### Mean nearest-neighbour distance of VPtSn2S8 (single layer) as a function of biaxial strain in its plane

This search looks for the biaxial strain in its plane at which the mean nearest-neighbour distance of VPtSn2S8 (single layer) comes to 2.3879 Å, to within 0.0008 Å. PBEsol calculations, run in CP2K. Only -1.6, -0.8, 0, +0.8 and +1.6 % are open for calculation.

First run at 0 % gives 2.3953 Å.

Current result: too high. Because stretching a crystal usually moves its atoms apart, -1.6 % is the setting to try next. The run gives 2.3877 Å. Close enough to the target of 2.3879 Å. Search finished.